Using revPBE+U in VASP 6.6.1, we go through 9 crystals that contain oxygen one at a time, looking for a band gap of 3.726 eV within 0.080 eV. The table lists the volume per atom of each candidate, as known from earlier calculations.

<table>
<tr><th>candidate</th><th>structure</th><th>volume per atom (Å³)</th></tr>
<tr><td>Mg3ZnO4</td><td>R-3m</td><td>9.71</td></tr>
<tr><td>Mg3ZnO4</td><td>Pm-3m</td><td>9.71</td></tr>
<tr><td>Mg3ZnO4</td><td>P4/mmm</td><td>9.71</td></tr>
<tr><td>MgMoPb2O6</td><td>C2/m</td><td>13.31</td></tr>
<tr><td>Mg3ZnO4</td><td>Cmmm</td><td>9.71</td></tr>
<tr><td>MgZnCd2O4</td><td>P3m1</td><td>14.69</td></tr>
<tr><td>Sr2TiSnO6</td><td>P4/mmm</td><td>13.46</td></tr>
<tr><td>MgMoPb2O6</td><td>I4/m</td><td>13.28</td></tr>
<tr><td>MgMoPb2O6</td><td>Fm-3m</td><td>13.27</td></tr>
</table>

Among crystals that contain oxygen, a larger volume per atom mostly goes with a smaller band gap, according to earlier results. That helps us pick the next candidate. First up is Sr2TiSnO6, with a band gap of 2.489 eV. That is too low, so next we take a crystal with a smaller volume per atom: Mg3ZnO4 (R-3m), whose volume per atom is 9.71 Å³. It gives 3.648 eV. This is the crystal we were looking for, found after two runs.